Nb (bcc) and its density: a scan of pressure

At which pressure does the density of Nb (bcc) come to 9.2 g/cm³, within 0.1 g/cm³? Calculations with PBE, run in CP2K, are used to find out. Runs can be carried out at 0, 4, 8 and 16 GPa, and nowhere in between.

The initial calculation, at 0 GPa, returns 8.4 g/cm³. At this stage the result is too low. It is known that pressure raises the density, so the search moved to 4 GPa, which gave 8.6 g/cm³. A straight line through the last two runs reaches the target at about 16.0 GPa. The nearest available setting is 16 GPa, which gives 9.1 g/cm³. That is close enough to the target of 9.2 g/cm³, and the search stops after three runs.